# Finding the strain along [100] under uniaxial stress that gives TiSiO4 (Cmmm) a set mean nearest-neighbour distance

At which strain along [100] under uniaxial stress does the mean nearest-neighbour distance of TiSiO4 (Cmmm) come to 1.851 Å, within 0.001 Å? We find out with rigid-ion Morse in LAMMPS. We can run the calculation only at 0, +0.8, +1.6 and +2.4 %.

We start at 0 %. The result is 1.841 Å. Here stretching a crystal usually moves its atoms apart. Our result is too low, so +0.8 % is the sensible next step. It yields 1.848 Å. The value moves toward the target but stops short. We push on to +1.6 %. This gives 1.855 Å. The target of 1.851 Å sits between the results of +0.8 % and +1.6 %, two adjacent settings. Neither is close enough. So the search stops here. The nearer one is +0.8 %, which gives 1.848 Å. A straight line between them meets the target at about +1.14 %.